Target: a lattice parameter c of 8.933 Å ± 0.005 Å for Ti7C2N5 (C2/m). Setting varied: pressure. Method: LDA in SIESTA. Runs are available only at 0, 4, 8 and 12 GPa.

At 8 GPa, the starting point, the result is 8.859 Å. The result so far is too low. Since pressure usually shortens the lattice parameters, the next run uses 4 GPa, which gives 8.895 Å. The last two results, joined by a straight line, point to about −0.2 GPa. We run the nearest available setting, 0 GPa, and obtain 8.933 Å. This meets the target of 8.933 Å within the allowed deviation. No further runs are needed.